Calculations with PBEsol in Quantum ESPRESSO are used to find the biaxial strain in the (111) plane that brings the volume per atom of LiH (rock salt) to 7.74 Å³, within 0.02 Å³. Calculations are available only at the following settings: -3, -2, -1 and 0 %.

Starting at −3 %, the value comes out as 7.44 Å³. The result is too low, and because stretching a crystal usually gives it more volume, the next setting is −1 %. It yields 7.73 Å³. The result meets the target of 7.74 Å³ within the tolerance, so no further run is needed. The search took two runs.